At which pressure does the lattice parameter a of Cd3Ni4Ge3 (P2/m) come to 5.04 Å, within 0.01 Å? I settle this with PBEsol calculations in VASP. I can run the calculations only at the following settings: 0, 5, 10, 15 and 20 GPa.

Run 1 is at 0 GPa. It gives 5.10 Å. The result so far is too high. Since pressure usually shortens the lattice parameters, I move to 10 GPa, which gives 5.00 Å. I estimate the target at about 6.0 GPa with a straight line through the previous two runs. Running at 5 GPa, the nearest setting, I obtain 5.04 Å. The run at 5 GPa, with 5.04 Å, meets the target of 5.04 Å. The search is finished after three runs.